### Matching a target elastic constant C12 among crystals that contain aluminium

The target was an elastic constant C12 of 113.33 GPa, within 5.00 GPa, among 13 crystals that contain aluminium. Each candidate was calculated separately with PBEsol in VASP. Earlier calculations had already given the formation energy of every candidate. These values were as follows.

\begin{tabular}{lrr}
\hline
candidate & structure & formation energy (eV/atom) \\
\hline
Al5CuRuW & P4/mmm & -0.302 \\
Al4Pt & I4/mmm & -0.383 \\
AlCuPt & P3m1 & -0.346 \\
LaAl3C3 & P6\_3/mmc & -0.176 \\
Al3CuAs2Te2 & P-4m2 & -0.350 \\
Al3Rh & Cu3Au type & -0.491 \\
Ti2Al5Mo & P4/mmm & -0.331 \\
Al3InSb2As2 & P-4m2 & -0.193 \\
AlGaBiSb & P3m1 & 0.009 \\
LuYAl2O6 & R3 & -3.228 \\
AlNiPt & I4mm & -0.647 \\
Al3Ni & P-6m2 & -0.209 \\
AlGaIn3As5 & R3m & -0.241 \\
\hline
\end{tabular}

Among crystals that contain aluminium, a higher formation energy had mostly gone with a lower elastic constant C12 in earlier results, and the candidates were chosen accordingly.

First, AlNiPt was calculated, giving 168.31 GPa. The value lay above the target. AlGaBiSb, with a higher formation energy of 0.009 eV/atom, was calculated next and gave 33.10 GPa. A linear estimate through the last two results suggested a formation energy near -0.380 eV/atom. The nearest remaining candidate, Al4Pt at -0.383 eV/atom, yielded 93.53 GPa. From the last two results, a straight line gave a formation energy of roughly -0.511 eV/atom for the target. Al3Rh, with -0.491 eV/atom, was nearest among those left and gave 112.91 GPa. The result matched the target of 113.33 GPa within the tolerance, so this crystal was the one sought.